Finding the share of B replaced by Al that gives GaBP2 (R3m) the wanted bulk modulus

At which share of B replaced by Al does the bulk modulus of GaBP2 (R3m) come to 80 GPa, within 1 GPa? Calculations with PET-OMAD-S in UPET answer this. Calculations can be run only at the following settings: 0, 33.3, 66.7 and 100 %.

We start at 66.7 %, which gives 89 GPa.

Since the result is too high and the direction is not known from a single run, we try 100 %. This gives 81 GPa. This is within the tolerance, so the search ends here after two runs.